# CrAl3O6 (R3): finding the pressure that gives the wanted lattice parameter a

The task: find the pressure at which CrAl3O6 (R3) has a lattice parameter a of 4.862 Å, within 0.002 Å. We use PBE in Quantum ESPRESSO for each run. Keep the available settings in mind. They are 0, 1.5, 3 and 6 GPa, and nothing in between.

The first run, at 0 GPa, gives 4.873 Å.

The last value was too high. Since pressure usually shortens the lattice parameters, the right move is toward 1.5 GPa. The result there is 4.863 Å.

Good, that is within the tolerance. No more runs are needed.